### Computational search for a given formation energy in crystals that contain niobium

r2SCAN calculations in the unnamed code are used to identify, among 11 crystals that contain niobium, a crystal whose formation energy equals −0.67 eV/atom within 0.05 eV/atom. One candidate is calculated at a time.

The following table lists the candidates together with their volume per atom, taken from earlier calculations.

```json
[
  {"candidate": "Nb2CN (Pmmn)", "volume per atom (Å³)": 11.05},
  {"candidate": "TaNbRu3W (P4mm)", "volume per atom (Å³)": 15.58},
  {"candidate": "ZrTi2NbB8 (Cmmm)", "volume per atom (Å³)": 9.16},
  {"candidate": "TiNbN2 (R3m)", "volume per atom (Å³)": 12.66},
  {"candidate": "NbAgN2 (R-3m)", "volume per atom (Å³)": 13.45},
  {"candidate": "NbMo3O8 (P2/m)", "volume per atom (Å³)": 11.60},
  {"candidate": "TaNb4Ru5 (C2/m)", "volume per atom (Å³)": 15.76},
  {"candidate": "Ta2Nb4C3 (C2/m)", "volume per atom (Å³)": 14.02},
  {"candidate": "Nb3AlRu8 (R3m)", "volume per atom (Å³)": 15.27},
  {"candidate": "TaNbW2Se8 (Pm)", "volume per atom (Å³)": 21.06},
  {"candidate": "MgNbMo2 (P2/m)", "volume per atom (Å³)": 16.78}
]
```

For crystals that contain niobium, it is known from earlier results that the formation energy is mostly higher where the volume per atom is larger. This relation is applied when candidates are chosen. The search begins with TaNb4Ru5, for which a formation energy of −0.35 eV/atom is calculated. A smaller volume per atom is sought next because the value is too high, and Ta2Nb4C3, with a volume per atom of 14.02 Å³, gives −0.66 eV/atom. The target of −0.67 eV/atom is thus met by this crystal, and no further candidates were examined.